**A target degree of spin polarisation near the Fermi level among crystals of space group P4mm that contain copper**

PBEsol calculations in GPAW 26.7.0 are run on 14 crystals of space group P4mm that contain copper, one at a time, until one shows a degree of spin polarisation near the Fermi level of 54.54 % within 2.00 %. Earlier calculations give the volume per atom of each candidate:

| candidate | volume per atom (Å³) |
|---|---|
| AlCoNiCu | 11.495 |
| Ti2Nb2Cu5Ag | 14.325 |
| CoNiCu3Pt | 11.830 |
| HfTiCu3 | 14.395 |
| TiVCd3Cu3 | 15.514 |
| InFeCuMo | 14.560 |
| CoCu2Pt | 12.221 |
| CoNiCu2 | 10.910 |
| Ti2Cu5AgMo2 | 13.808 |
| TiVCu3Pb3 | 17.917 |
| AlCoCu2 | 11.561 |
| Ti2CoCu | 13.325 |
| MgFeCuMo | 13.943 |
| Ti2Ta2Cu5Ag | 14.313 |

The choice follows a trend from earlier results for crystals of space group P4mm that contain copper: where the volume per atom is larger, the degree of spin polarisation near the Fermi level is mostly lower. TiVCu3Pb3 is calculated first and gives 37.51 %. This is too low, so the next candidate has a smaller volume per atom: TiVCd3Cu3, at 15.514 Å³. It gives 8.30 %. The result for TiVCd3Cu3 moved away from the target, against the rule of thumb, so the volume per atom is not all that counts. The search continues. To raise the value, the next choice has a smaller volume per atom: AlCoNiCu, with 11.495 Å³, giving 54.30 %. This crystal is the one that was looked for, so the search ends after three runs.